Using r2SCAN in the unnamed code, we calculate the minimum direct gap of 9 crystals that contain aluminium one by one until one comes within 0.2 eV of 3.6 eV.

Here is the mean nearest-neighbour distance of each candidate, taken from earlier calculations.

\begin{tabular}{lrr}
\hline
candidate & structure & mean nearest-neighbour distance (Å) \\
\hline
AlAg2BS4 & I-4 & 2.14 \\
Al2GaBN4 & Pm & 1.74 \\
ScAlSi2O7 & C2 & 1.69 \\
K2NaAlF6 & Fm-3m & 2.06 \\
AlInBP3 & Cm & 2.15 \\
ScAl2In3N6 & P31m & 1.98 \\
NaLiAl2Se4 & C222\_1 & 2.45 \\
AlIn2BP4 & Cm & 2.23 \\
ScAlO3 & Cm & 1.89 \\
\hline
\end{tabular}

The choice is guided by a trend seen in earlier results for crystals that contain aluminium: the ones with a larger mean nearest-neighbour distance mostly have a smaller minimum direct gap.

Starting with Al2GaBN4, we get 3.9 eV. Too high, so the next candidate should have a larger mean nearest-neighbour distance. We take ScAl2In3N6 (1.98 Å) and get 1.7 eV. That is too low, so we pick a crystal with a smaller mean nearest-neighbour distance next: ScAlO3, whose mean nearest-neighbour distance is 1.89 Å. It gives 3.6 eV. This is close enough to the target of 3.6 eV, so the search ends with this crystal after three runs.